Screening crystals that contain carbon for a given effective electron mass

Among 14 crystals that contain carbon, we look for an effective electron mass of 1.813 mₑ within 0.040 mₑ, calculating one candidate after another with PBE in CP2K 2026.2. Structures used here come from earlier relaxations with PBEsol. Earlier calculations give the minimum direct gap of each candidate:

```
candidate,structure,minimum direct gap (eV)
Ag2SiSnCO7,P2_1/m,1.8
SnC5N8,I-4,1.3
K2PdC2,P-3m1,1.4
HfSiCO6,P1,4.8
TaGaC2,P6_3mc,1.3
Si2SnCO8,P3m1,2.7
Si4GeC5,P3m1,3.1
BaSnC2S2N2Cl2,Pm,2.8
Li2SiSnCO7,P2_1/m,3.4
Si7SnC8,P3m1,2.7
KLaC2O6,C2/m,4.4
SiSnC2,P3m1,2.4
Sr2Li2TeC,Pmn2_1,0.7
SiPbC2,P3m1,0.9
```

Candidates are chosen using a trend seen in earlier results for crystals that contain carbon. Those with a larger minimum direct gap mostly show a larger effective electron mass. The calculation for Sr2Li2TeC, the first candidate, yields an effective electron mass of 0.216 mₑ. The result falls short of the target. We move to a larger minimum direct gap and take HfSiCO6 (4.8 eV), which yields 1.808 mₑ. That meets the target of 1.813 mₑ within the tolerance. The search ends here, after two runs.